**Search among crystals of four elements by mean nearest-neighbour distance**

Among 14 crystals of four elements, the aim is a mean nearest-neighbour distance of 1.95 Å within 0.02 Å. Candidates are calculated one after another with PET-OMat-S+D3(BJ) in UPET. The following table lists the known mean atomic mass of every candidate.

```
candidate     structure  mean atomic mass (u)
Cd4TeSe2S         P-42m                 95.91
Pt2Sn2SeS7         P3m1                 77.58
Ti3Pt3SiGe2       I-4m2                100.24
Li2WSnO6             R3                 41.24
ScCd2CuS4         I-42m                 57.70
SbAsTeSe2           R3m                 96.44
ZrHfP2Cl2            Pm                 67.09
CsInP2S6           Imm2                 50.20
Sb2As2Te3Se3       C2/m                101.31
Al2InAsP2         I-4m2                 50.94
Ba2TiSnO6         Fm-3m                 53.72
GaIn4AsP4            Cm                 72.78
K5SrCaP3          I-4m2                 41.61
ZnHgTeSe           Pmm2                118.14
```

For crystals of four elements, earlier results point to a trend: a higher mean atomic mass mostly comes with a larger mean nearest-neighbour distance. The choice of candidates follows it.

The first candidate is K5SrCaP3, with a mean nearest-neighbour distance of 3.22 Å. Too high. Moving to a lower mean atomic mass, the next choice is Li2WSnO6 (41.24 u), which yields 1.95 Å. That is close enough to 1.95 Å, so the search stops after two runs.